### Biaxial strain in the (001) plane and the strain normal to the plane of ZnCr2O4 (spinel)

The aim was to find the biaxial strain in the (001) plane at which the strain normal to the plane of ZnCr2O4 (spinel) reached 1.23 %, within 0.30 %. Each run was a rigid-ion Morse calculation in LAMMPS 22 Jul 2025. The calculations could be set up only at the following settings: -2.4, -1.2, +1.2 and +2.4 %.

The first run, at +1.2 %, gave −1.41 %. The last value was too low. The next setting, −1.2 %, was taken from the side indicated by the fact that a crystal that is stretched in a plane usually gets thinner across it, and the run gave 1.37 %. This met the target within the tolerance. In all, two runs were made.